The task is to find the biaxial strain in the (0001) plane at which the density of Zn2CdHgS4 (P3m1) reaches 5.400 g/cm³, within 0.010 g/cm³. We answer this with PET-MAD-S 1.6 calculations in UPET 0.3.1. Runs can only be done at the following settings: -2, -1, 0, +1 and +2 %.

Starting at 0 %, we obtain 5.268 g/cm³.

A value that is too low has to be corrected, and because stretching a crystal usually lowers its density, the correction means going to -1 %. That run gives 5.335 g/cm³.

A linear estimate from the last two runs points to about -2.0 %. We take -2 %, the closest available setting, and get 5.404 g/cm³.

This value is close enough to the target, and we stop after three runs.